For GaCuBr4 (single layer), we search for the biaxial strain in its plane that brings the mean nearest-neighbour distance to 2.5664 Å, allowing a deviation of 0.0010 Å. All runs use PBEsol in GPAW 26.7.0. Only the following settings are available for runs: 0, +1, +2 and +4 %.

A first calculation at 0 % yields 2.5439 Å. Because stretching a crystal usually moves its atoms apart, a result that is too low points toward +2 %. Running at +2 %, we obtain 2.5554 Å. From a straight line through the last two points we estimate +3.9 %. The closest setting available is +4 %, giving 2.5671 Å. We have reached the target of 2.5664 Å within the tolerance, which ends the search.

The runs discussed so far are summarised below, in the sequence in which they were performed.

```
strain (%)  mean nearest-neighbour distance (Å)
0                                        2.5439
2                                        2.5554
4                                        2.5671
```